## Which biaxial strain in the (001) plane gives the in-plane stress we want for AlIn2Sb2As (F222)

For AlIn2Sb2As (F222) we search for the biaxial strain in the (001) plane that gives an in-plane stress of 1.340 GPa within 0.300 GPa. Each run is a PET-OMat-S calculation in UPET 0.3.1. The setup allows runs at -3, -1.5, +1.5 and +3 % and at nothing in between.

We start at +3 % and get 2.356 GPa. The current result is too high. It helps to recall that more stretching needs more tensile stress. Following that, we moved to −1.5 %, with a result of −1.588 GPa. From the last two runs, a straight line predicts the target at roughly +1.8 %. The nearest setting on offer is +1.5 %. It yields 1.254 GPa. That meets the target of 1.340 GPa within the tolerance, so no further runs are needed.